**Picking a crystal by its mean nearest-neighbour distance among crystals that contain aluminium**

The task: find, among 10 crystals that contain aluminium, a crystal whose mean nearest-neighbour distance is 2.6389 Å within 0.0300 Å. We run AM05 in VASP 6.6.1, one candidate at a time. Listed below is the known mean atomic mass for each of the candidates.

| candidate | mean atomic mass (u) |
|---|---|
| Al2GaB3N6 (P3m1) | 20 |
| Al2GaSb2As (P3m1) | 74 |
| LaLuAl2O6 (I-42m) | 46 |
| AlRe2 (I4/mmm) | 133 |
| ScAl2GaN4 (P4/mmm) | 28 |
| Ta3AlC2 (P6_3/mmc) | 99 |
| Sc2AlN3 (P3m1) | 26 |
| Al3Ru2 (P-3m1) | 57 |
| Al3GaOs2 (C2) | 89 |
| Nb6AlGa (Pm-3) | 82 |

For crystals that contain aluminium, earlier results point to a pattern: when the mean atomic mass is higher, the mean nearest-neighbour distance is mostly larger as well. We choose candidates with that in mind.

For Al2GaSb2As, the first candidate, the mean nearest-neighbour distance is 2.5614 Å.

Since that is too low, we choose Al3GaOs2, with a higher mean atomic mass of 89 u, and obtain 2.5732 Å.

That is too low, so the next pick has a higher mean atomic mass: Ta3AlC2, at 99 u. It gives 2.2880 Å.

Ta3AlC2 broke the pattern and moved away from the target. Mean atomic mass is only a guide, and we continue the search. Since that is too low, we choose AlRe2, with a higher mean atomic mass of 133 u, and obtain 2.6204 Å.

The search stops with this crystal, since it is the one we were looking for.